The task is to find the biaxial strain in the (001) plane that brings the strain normal to the plane of MgSiN2 (I-42d) to −3.5 %, within 0.3 %. Each run uses LAK in VASP 6.6.1. Only the settings -2.4, -1.2, +1.2 and +2.4 % are available for this search.

A first run at −1.2 % returns 1.7 %. The value so far is too high. Since a crystal that is stretched in a plane usually gets thinner across it, the search moves to +1.2 %, which gives −1.7 %.

A straight line through the two latest results meets the target near +2.5 %. The closest available setting is +2.4 %, which gives −3.5 %. With this result inside the tolerance, the search concludes after three runs.